Which of 9 crystals that contain strontium has an elastic constant C13 of 28.5 GPa, within 2.0 GPa? To answer this, the elastic constant C13 is computed with PBE, using VASP, for one candidate at a time.

Values of the formation energy for the candidates are known from earlier calculations and are collected below.

| candidate | formation energy (eV/atom) |
|---|---|
| SrLiN (P4_2/mmc) | -0.52 |
| SrCaSn2O6 (P4/mmm) | -2.12 |
| Sr2TiSnO6 (P4/mmm) | -2.66 |
| SrHfSb2Te2 (P4mm) | -0.73 |
| KSrI3 (P4/mbm) | -1.70 |
| BaSrF4 (P4/mmm) | -3.89 |
| SrMgTeSe (R3m) | -1.40 |
| Sr2ZrPbO6 (P4/mmm) | -2.44 |
| SrCa2F6 (I4/mmm) | -3.92 |

The choice is guided by earlier results for crystals that contain strontium, in which a higher formation energy was mostly accompanied by a lower elastic constant C13. The search begins with SrCa2F6, and the calculation gives 41.1 GPa. The value exceeds the target. The next choice is BaSrF4, which has a higher formation energy of -3.89 eV/atom, and the calculation gives 39.1 GPa. Since the result is above the target, a crystal with a higher formation energy is chosen next. This is Sr2TiSnO6, whose formation energy is -2.66 eV/atom, and its result is 87.4 GPa. Here the rule of thumb fails: Sr2TiSnO6 moves the result away from the target. The formation energy alone cannot predict the outcome, so the search proceeds. Because the last result is too high, the search moves to a crystal with a higher formation energy, namely SrLiN (-0.52 eV/atom). The result is 29.4 GPa. Since this result is within the tolerance of the target value, the search among the candidates is complete.